We look for the biaxial strain in the (110) plane that brings the strain normal to the plane of Ca2MgGe2Pb (P-4m2) to 1.60 %, within 0.10 %, using MACE-MPA-0 calculations in MACE. Runs are possible only at the following settings: -2.4, -1.2, +1.2 and +2.4 %.

The search starts at +2.4 %, which gives −1.32 %. +1.2 % is chosen next, because the value is too low and a crystal that is stretched in a plane usually gets thinner across it. It gives −0.70 %.

Drawing a straight line through the last two results puts the target near −3.3 %. The run at −2.4 %, the nearest setting, gives 1.55 %. The target 1.60 % is met within the tolerance, and the search ends.